The aim is to find the biaxial strain in the (001) plane that brings the in-plane stress of TiNiSi2 (P4/mmm) to -6.5 GPa, to within 0.6 GPa. Calculations use PBEsol in GPAW. Runs can only be done at -2, -1, +1 and +2 %.

The first run, at +2 %, gives 5.3 GPa. So far the result is too high. Given that more stretching needs more tensile stress, +1 % is the natural next step, and it gives 2.8 GPa. Linearly, the last two runs point to about -2.7 %. Running at -2 %, the nearest available, yields -6.4 GPa. The target of -6.5 GPa is thus met within the tolerance after three runs.